Search among crystals that contain antimony for a target density

Target: a density of 6.09 g/cm³, within 0.10 g/cm³. Candidates: 10 crystals that contain antimony. Method: PBE in VASP, one candidate per run.

The following table gives the mean atomic mass of each candidate, known before the search.

| candidate | mean atomic mass (u) |
|---|---|
| TaSb (rock salt) | 151.35 |
| Ga3Sb (Im-3m) | 82.73 |
| Ge4Sb2O (I4/mmm) | 78.58 |
| AlIn2Sb3 (P3m1) | 103.65 |
| Al3BSb2 (Cmmm) | 55.88 |
| Mo2Sb (Pn-3m) | 104.55 |
| GeSbTe3 (P-6m2) | 115.44 |
| Sb5Se (F-43m) | 114.63 |
| ScB2Sb3 (P4mm) | 71.98 |
| CoSbH4 (Cmmm) | 30.79 |

Earlier results for crystals that contain antimony show that those with a higher mean atomic mass mostly have a higher density. This guides the choice of candidates.

1. The search starts with TaSb, which gives 11.12 g/cm³.
2. Above target, so the next candidate is ScB2Sb3, with a lower mean atomic mass of 71.98 u. It gives 6.12 g/cm³.

With 6.12 g/cm³, ScB2Sb3 meets the target. The search ends after two runs.